## Choosing a crystal with a set surface energy from a group of films that contain gallium

This search looked for a crystal among 8 films that contain gallium with a surface energy of 0.696 J/m², within 0.030 J/m². The surface energy was computed one candidate at a time, with PBEsol in the unnamed plane-wave code.

From earlier calculations, the mean nearest-neighbour distance of every candidate was already known. These values are listed below.

```json
[
  {"candidate": "Sr2TaGaO6(100)", "crystal structure": "I4/m", "film": "5.5 Å", "mean nearest-neighbour distance (Å)": 1.98},
  {"candidate": "GaInTe5(100)", "crystal structure": "I-4", "film": "15.9 Å", "mean nearest-neighbour distance (Å)": 2.70},
  {"candidate": "Al2GaP3(11-20)", "crystal structure": "P3m1", "film": "3.9 Å", "mean nearest-neighbour distance (Å)": 2.29},
  {"candidate": "Al3GaP2N2(11-20)", "crystal structure": "P3m1", "film": "7.0 Å", "mean nearest-neighbour distance (Å)": 2.02},
  {"candidate": "Ga5InP6(010)", "crystal structure": "Cm", "film": "5.8 Å", "mean nearest-neighbour distance (Å)": 2.35},
  {"candidate": "VGaC2(11-20)", "crystal structure": "P3m1", "film": "8.4 Å", "mean nearest-neighbour distance (Å)": 1.87},
  {"candidate": "AlGa4P2N3(11-20)", "crystal structure": "R3m", "film": "6.8 Å", "mean nearest-neighbour distance (Å)": 2.00},
  {"candidate": "GaIn4Sb5(11-20)", "crystal structure": "R3m", "film": "4.6 Å", "mean nearest-neighbour distance (Å)": 2.73}
]
```

Since earlier results for films that contain gallium mostly paired a larger mean nearest-neighbour distance with a lower surface energy, this was used to decide which candidate to try. The first calculation was for VGaC2(11-20), and the result was 1.516 J/m². To bring the value down, a candidate with a larger mean nearest-neighbour distance was needed. The choice was GaInTe5(100), at 2.70 Å, and its result was 0.239 J/m². A linear estimate from the last two results placed the target at a mean nearest-neighbour distance of about 2.40 Å. The nearest candidate left was Ga5InP6(010) (2.35 Å), which gave 0.893 J/m². In total, three runs were made. Judging from the results and the rule used for the search, the mean nearest-neighbour distance of the wanted crystal was expected to lie between 2.35 Å and 2.70 Å. None of the remaining candidates had a mean nearest-neighbour distance in this range, so the search ended there. The closest value had been 0.893 J/m², obtained for Ga5InP6(010).